**Locating a target band gap among crystals that contain magnesium**

Among 14 crystals that contain magnesium, the search is for one with a band gap of 3.79 eV within 0.20 eV, using HSE06@PBE calculations in GPAW, one candidate at a time. Relaxation of the crystal structures had been done beforehand with PBE.

Each candidate's mean atomic mass, known beforehand, appears in the table below.

```
candidate       structure  mean atomic mass (u)
MgZnGe2O6          Pmc2_1                  33.1
MgZn3Se4               Cm                  67.0
Mg3Zn3Hg2Se4S4         P1                  69.6
Mg3SiO5               R3m                  20.1
Na3YMgSe4           P-43m                  55.3
MgZrSeC              P3m1                  51.6
Mg2ZnO3            Cmc2_1                  27.0
MgGa2O4               R3m                  32.5
MgZn5Te6               Cm                  93.1
Mg3Br4F2           I4/mmm                  47.8
Mg3HgO4              Cmmm                  42.2
MgO             rock salt                  20.2
BaMgC2O6             R-3c                  28.2
Mg2SnO4            spinel                  33.0
```

For crystals that contain magnesium, earlier results point to a link: a higher mean atomic mass usually comes with a smaller band gap. The search uses this as a guide. The search opens with MgZn3Se4, which gives 2.34 eV. Too low. Next comes Mg3HgO4, whose mean atomic mass is lower, at 42.2 u, and its result is 2.06 eV. With Mg3HgO4, the result moves away from the target, so the mean atomic mass cannot be all that matters. The search proceeds. With the result too low, MgO is chosen for its lower mean atomic mass of 20.2 u. It yields 6.18 eV. The last two results, joined by a straight line, point to a mean atomic mass near 33.0 u. Next is Mg2SnO4, whose mean atomic mass of 33.0 u is closest, and it gives 3.53 eV. Drawing a straight line through the two latest results gives a mean atomic mass of about 31.7 u. Among the remaining crystals, MgGa2O4 (32.5 u) is nearest, with a result of 3.97 eV. Thus the crystal being looked for is found after five runs.